The aim is to identify, from 11 crystals that contain aluminium, a crystal whose shear modulus equals 40.0 GPa with a tolerance of 3.0 GPa. Candidates are calculated one after another with SevenNet-l3i5+D3(BJ) in SevenNet. The candidates are listed below together with their formation energy, as obtained in earlier calculations.

```
candidate           formation energy (eV/atom)
ScAl3O6 (R3)                            -3.192
Ca2TaAlO6 (P4/mmm)                      -3.081
Al5AsP4 (R3m)                           -0.563
AlGa2As3N6 (Cm)                         -0.244
AlInCu2O4 (P2/m)                        -1.561
AlInCu2Te4 (I-4)                        -0.228
LaSc2AlO6 (R3)                          -3.427
AlCu2BSe4 (I-4)                         -0.339
AlGa2InO6 (P-3m1)                       -2.047
AlGaIn6N8 (Pm)                          -0.225
Al2GaBi3 (Imm2)                          0.140
```

In the case of crystals that contain aluminium, earlier work shows that a higher formation energy is largely associated with a lower shear modulus, and the search is steered accordingly. AlCu2BSe4 is calculated first and gives 25.2 GPa. The result is below the target, so Al5AsP4, with a lower formation energy of -0.563 eV/atom, is calculated next and gives 39.4 GPa. As this matches the target within the tolerance, the crystal sought has been found and the search terminates.